Finding a crystal with a given density among crystals of space group P-3m1

We want a crystal among 16 crystals of space group P-3m1 whose density is 2.18 g/cm³ to within 0.40 g/cm³. Each candidate is calculated separately with PBE in the unnamed code.

The following table gives the mean atomic mass, already known, for each candidate.

<table>
<tr><th>candidate</th><th>mean atomic mass (u)</th></tr>
<tr><td>Ca2AgF</td><td>51.76</td></tr>
<tr><td>Cd2S3</td><td>64.20</td></tr>
<tr><td>ScAl3N3</td><td>23.99</td></tr>
<tr><td>BaMg2H3</td><td>31.49</td></tr>
<tr><td>Nb2PdSe4</td><td>86.87</td></tr>
<tr><td>MgZr2H6</td><td>23.64</td></tr>
<tr><td>Mg2MoH</td><td>36.39</td></tr>
<tr><td>Hf4C</td><td>145.19</td></tr>
<tr><td>Zr2P3</td><td>55.07</td></tr>
<tr><td>Zr2SiC2</td><td>46.91</td></tr>
<tr><td>Hf2TiN3</td><td>74.48</td></tr>
<tr><td>Cu2BO3</td><td>30.98</td></tr>
<tr><td>Zn2Br3</td><td>74.09</td></tr>
<tr><td>AlH2</td><td>9.67</td></tr>
<tr><td>Si5P2</td><td>28.91</td></tr>
<tr><td>Li2Sn</td><td>44.20</td></tr>
</table>

The choice follows a trend from earlier results for crystals of space group P-3m1: where the mean atomic mass is higher, the density is mostly higher as well. The search starts with Li2Sn, which yields 3.34 g/cm³. The result lies above the target. A crystal with a lower mean atomic mass comes next, BaMg2H3 (31.49 u), and gives 3.31 g/cm³. This is too high, so the next candidate has a lower mean atomic mass: MgZr2H6, at 23.64 u. It gives 4.40 g/cm³. The rule of thumb fails for MgZr2H6, whose result is further from the target. Since the mean atomic mass does not tell the whole story, the search continues. Since the value exceeds the target, we pick AlH2, with a lower mean atomic mass of 9.67 u. Its result is 1.94 g/cm³. This crystal is the match, and the search concludes.